Locating a crystal with a chosen substitution energy among tin-doped crystals that contain arsenic

We searched 12 tin-doped crystals that contain arsenic for a substitution energy of 1.002 eV (within 0.060 eV). The substitution energy of each candidate was computed in turn with PBEsol in VASP.

For reference, the table below lists the change in volume per atom of each candidate, taken from earlier calculations.

| candidate | crystal structure | defect | change in volume (%) |
|---|---|---|---|
| NbMoAs2 | P-3m1 | Sn-doped, cell of 32 atoms | 1.34 |
| AlIn3As2P2 | Cmm2 | Sn-doped, cell of 32 atoms | 1.50 |
| Al2InAsP2 | Imm2 | Sn-doped, cell of 30 atoms | 0.18 |
| B3AsP2 | Imm2 | Sn-doped, cell of 30 atoms | 1.68 |
| Al2AsP | P-4m2 | Sn-doped, cell of 32 atoms | 2.38 |
| In3SbAs2 | P3m1 | Sn-doped, cell of 24 atoms | −0.17 |
| Ir2SbAsS2 | P2_1 | Sn-doped, cell of 24 atoms | 0.06 |
| Y2AsBr3 | P4/mmm | Sn-doped, cell of 24 atoms | 2.38 |
| GaIn2Sb2As | Pmn2_1 | Sn-doped, cell of 24 atoms | 1.82 |
| Al4Ga2As5P | Cm | Sn-doped, cell of 36 atoms | 1.44 |
| Al2InAs3 | P3m1 | Sn-doped, −1% biaxial strain in the (0001) plane, cell of 24 atoms | 1.34 |
| Al4As3P | R3m | Sn-doped, +3% biaxial strain in the (0001) plane, cell of 32 atoms | 0.17 |

Earlier work on tin-doped crystals that contain arsenic shows that their change in volume per atom and substitution energy mostly rise together: a larger change in volume per atom tends to mean a higher substitution energy. This informs our choice.

The search starts with Sn-doped Ir2SbAsS2, which gives 0.889 eV.

The result falls short of the target, which points to a larger change in volume per atom. We therefore take Sn-doped Al2InAsP2 (0.18 %) and obtain 1.050 eV.

The result falls within the tolerance, so this is the crystal the search was after.